### Which of the crystals of space group P4/mmm that contain oxygen has the wanted lattice parameter a

Among 9 crystals of space group P4/mmm that contain oxygen, I looked for one with a lattice parameter a of 4.067 Å to within 0.010 Å, running SevenNet-0+D3(BJ) in SevenNet on one candidate after the other. The following list gives the mean atomic mass of each candidate, known in advance.

| candidate | mean atomic mass (u) |
|---|---|
| MgSc2ZrO6 | 30 |
| BaSc2ZrO6 | 41 |
| Ba2TaAlO6 | 58 |
| Ba2ZrTiO6 | 51 |
| BaSrZr2O6 | 50 |
| SrSc2ZrO6 | 36 |
| Sr2HfSnO6 | 57 |
| BaSrHf2O6 | 68 |
| CaSc2ZrO6 | 32 |

Earlier results for crystals of space group P4/mmm that contain oxygen show that those with a higher mean atomic mass mostly have a larger lattice parameter a. That guides the choice of the next candidate.

Starting with BaSrZr2O6, the calculated lattice parameter a is 4.204 Å.

That is too high, so the next pick has a lower mean atomic mass: SrSc2ZrO6, with 36 u. It gives 3.951 Å.

A linear estimate from the last two points places the target near a mean atomic mass of 42 u. The nearest candidate left is BaSc2ZrO6 (41 u), which gives 3.988 Å.

The closest we got was 3.988 Å for BaSc2ZrO6. Based on the computed values and the rule the search followed, the mean atomic mass we are looking for should lie between 41 u and 50 u. There is no untried candidate in that range, so the search stops here.